The question in this part is which of 8 sheets that contain titanium has a minimum direct gap of 0.754 eV, within 0.060 eV, where the minimum direct gap is calculated for one candidate at a time with r2SCAN+rVV10 in the unnamed plane-wave code. The following table summarises the mean nearest-neighbour distance of each candidate as known from earlier calculations.

| candidate | form | mean nearest-neighbour distance (Å) |
|---|---|---|
| MgTiO3 | single layer | 1.908 |
| TiAsCl | 3 layers | 2.505 |
| ZrTiSnS6 | single layer | 2.472 |
| TiGeO3 | single layer | 1.913 |
| Ti4BrN4Cl3 | single layer | 2.157 |
| TiSnS4 | single layer | 2.472 |
| Ti2BrN2Cl | 3 layers | 2.172 |
| ZrTiSnSe6 | single layer | 2.604 |

Earlier results for sheets that contain titanium show that those with a larger mean nearest-neighbour distance mostly have a smaller minimum direct gap, and this trend was used to guide the choice of candidates.

Starting with ZrTiSnS6, the minimum direct gap comes out as 1.198 eV.

Since the result is too high, I chose a crystal with a larger mean nearest-neighbour distance next, namely ZrTiSnSe6 (2.604 Å), and it gives 0.735 eV.

This is close enough to the target of 0.754 eV, so this crystal is the one that was sought, found after two runs.